This section determines the thickness of a film with (10-10) faces for which the band gap of CdO (wurtzite) is 0.23 eV within 0.02 eV. All runs use PBEsol in VASP. Runs are available at 6.3, 9.4, 12.6 and 15.7 Å and at no intermediate or further settings.

At 9.4 Å, the first calculation gives 0.36 eV. The value is above the target, and the direction of change is not yet known, so a second run is done at 15.7 Å, giving 0.16 eV. The results at 9.4 Å and 15.7 Å enclose the target. A run at 12.6 Å, which lies between these settings, gives 0.24 eV. This is sufficiently close to the target of 0.23 eV, so the search ends after three runs.